At which biaxial strain in the (100) plane does the band gap of LiTaO3 (Cmcm) come to 5.34 eV, within 0.01 eV? This is answered by HSE06 calculations carried out in VASP. Prior to these calculations, the structures had been relaxed with PBEsol. Only -3, -2, -1 and 0 % are supported as settings for new runs.

A first run is made at 0 %, giving 5.26 eV. The opening run at the outermost setting gave too low a value. The search was accordingly continued on the only side left, with -1 %, for which 5.29 eV was obtained. A linear estimate from the last two runs puts the target near -2.7 %. At -3 %, the closest setting available, 5.37 eV is obtained. From a straight line through the last two results, the target is expected at about -2.2 %. The run at -2 %, the nearest possible, gives 5.33 eV. This result lies within the tolerance of the target value, so no further runs were made.